This search finds the biaxial strain in the (10-10) plane for which the volume per atom of TaVCN (P3m1) equals 9.91 Å³ within 0.03 Å³. Calculations: PBEsol, VASP. We can only run the calculations at 0, +1.5, +3 and +4.5 %.

First run: +3 %, giving 10.32 Å³. So far the result is too high. We know that stretching a crystal usually gives it more volume. This points to +1.5 %, which gives 10.11 Å³. A linear estimate from the last two runs points to about +0.1 %. We run the nearest setting, 0 %, and get 9.90 Å³. That is close enough to 9.91 Å³. The search stops after three runs.